**Biaxial strain in the (0001) plane required for a given volume per atom in LaFe3Si2 (P6/mmm)**

Calculations (MACE-MPA-0, MACE 0.3.16) are used to find at which biaxial strain in the (0001) plane the volume per atom of LaFe3Si2 (P6/mmm) equals 15.072 Å³, to within 0.050 Å³. Runs are possible only at the following settings: -2.4, -1.2, 0, +1.2 and +2.4 %.

At +1.2 %, 15.283 Å³ is obtained. Because stretching a crystal usually gives it more volume, and the value obtained so far is too high, the search was moved to -1.2 %. This run gave 14.787 Å³.

A straight line through the last two runs reaches the target at about +0.2 %. The nearest available setting, 0 %, gives 15.042 Å³. The value is within the tolerance, and the search was stopped here, after three runs.